Among 13 crystals that contain antimony, one with a band gap of 0.23 eV (tolerance 0.04 eV) is sought. Candidates are calculated one after the other with LDA (VWN) in FLEUR MaX-R8.1. The crystal structures used here had been relaxed beforehand with PBEsol.

For all candidates, the mean atomic mass is known in advance. The values are as follows.

```
candidate      structure  mean atomic mass (u)
K2Mg2SbAs           Imma                 53.91
In4SbAs2P             Cm                 95.23
Zn2Sb             P4/nmm                 84.17
CaAuSb          P6_3/mmc                119.60
LuNiSb      half-Heusler                118.47
TiNi2Sb          Heusler                 71.75
LaNiSb      half-Heusler                106.45
BaSb2O6            P-31m                 52.98
YNiSb       half-Heusler                 89.79
CaMn2Sb2           P-3m1                 78.69
NaCaSb            P4/nmm                 61.61
Na2Be2SbAs         P-6m2                 43.45
ScNiSb      half-Heusler                 75.14
```

For crystals that contain antimony, previous results indicate that the band gap is mostly smaller where the mean atomic mass is higher. This trend is used to choose candidates.

The first candidate is CaAuSb, and its band gap comes out as 0.00 eV.

The result lies below the target. We therefore move to a lower mean atomic mass and calculate LuNiSb (118.47 u), which yields 0.21 eV.

Since this is within the tolerance of the target, no further crystals need to be examined.